Search among crystals that contain tin for a target mean nearest-neighbour distance

Among 9 crystals that contain tin, a crystal with a mean nearest-neighbour distance of 2.6844 Å, to within 0.0200 Å, was sought. Candidates were calculated one after another with SCAN, using VASP 6.6.1.

The table below gives the known mean atomic mass of each candidate.

| candidate | mean atomic mass (u) |
|---|---|
| Ge3SnTe4 (Cm) | 105.9 |
| SnS2 (rutile) | 60.9 |
| GeSnTeS (P4/mmm) | 87.8 |
| SnSeS (Imma) | 76.6 |
| GeSn (wurtzite) | 95.7 |
| Ti2SnPbO6 (P4/mmm) | 51.8 |
| SnPbSe2 (R-3m) | 121.0 |
| SiSnAs2 (I-42d) | 74.2 |
| Si7Sn (R3) | 39.4 |

Earlier work on crystals that contain tin had shown a general tendency for a higher mean atomic mass to accompany a larger mean nearest-neighbour distance, and the search followed this tendency.

1. The first candidate was Ti2SnPbO6, whose mean nearest-neighbour distance came out as 2.1181 Å.
2. As the value fell short of the target, the next candidate was SnPbSe2, whose mean atomic mass was higher at 121.0 u. The result was 3.0249 Å.
3. A linear estimate based on the last two results gave a mean atomic mass of about 95.0 u. The candidate GeSn, with 95.7 u, was closest and resulted in 2.6505 Å.
4. By a linear estimate from the two latest results, the target corresponds to a mean atomic mass of about 98.0 u. The closest remaining candidate, Ge3SnTe4 at 105.9 u, yielded 2.8691 Å.

The search ended without a match. The results so far, together with the rule that guided the search, placed the mean atomic mass of the wanted crystal between 95.7 u and 105.9 u, but none of the untried candidates had a mean atomic mass in that range. The closest result was that of GeSn, at 2.6505 Å.